**Matching a desired elastic constant C12 within a set of crystals that contain boron**

Among 14 crystals that contain boron, I looked for one with an elastic constant C12 of 49.5 GPa within 4.0 GPa, calculating the elastic constant C12 with MACE-MPA-0 in MACE 0.3.16 for one candidate at a time. The following table gives the previously calculated volume per atom for each candidate.

```
candidate     structure  volume per atom (Å³)
AlIn6BN8          P-42m                  13.5
LaDyRu6B4        P6/mmm                  13.6
CrMoB2            I-4m2                   9.4
Ga3B2SbAs3N3       P31m                  15.4
BSbAsP              R3m                  20.4
VBC2                R3m                   8.9
Ti4In2BO          P-3m1                  15.3
ErCoAgB2          I-4m2                  12.5
B2AsP             P-4m2                  12.7
AlB2As2P           P3m1                  15.8
LiZn3B           P6/mmm                  14.5
ZrHfB2           P4/mmm                  14.6
BAs            wurtzite                  14.1
Ca3BAsO3       P6_3/mmc                  16.8
```

For crystals that contain boron, previous results indicate that the elastic constant C12 is mostly lower when the volume per atom is larger. This guided my selection.

The search opened with LiZn3B, which yielded 62.7 GPa.

Since the result is above the target, the next candidate was Ti4In2BO, with a larger volume per atom of 15.3 Å³. This gave 90.7 GPa.

The calculation for Ti4In2BO departs from the rule of thumb, moving away from the target. Other factors besides the volume per atom evidently play a role. I proceeded with the search. With the result too high, I selected Ca3BAsO3, which has a larger volume per atom of 16.8 Å³. It yielded 35.0 GPa.

Drawing a straight line through the two most recent points, I expect the target at a volume per atom of roughly 16.4 Å³. I therefore calculated AlB2As2P, whose volume per atom of 15.8 Å³ is the closest left, and obtained 50.9 GPa.

This crystal is therefore the one I was looking for.